Calculations with r2SCAN in GPAW are used to identify the biaxial strain in the (001) plane that brings the density of Ga3In2As5 (Imm2) to 5.556 g/cm³, within 0.007 g/cm³. For this purpose, computations are limited to the values -2.4, -1.6, -0.8 and 0 %.

The first run, at 0 %, gives 5.412 g/cm³.

The result so far is too low. The relation that stretching a crystal usually lowers its density determines the side on which the search continues, and the calculation at −1.6 % yields 5.506 g/cm³.

The last two runs, joined by a straight line, indicate the target at roughly −2.45 %. The closest setting that can be used is −2.4 %, where the result is 5.556 g/cm³.

This value lies within the tolerance, and the search concludes.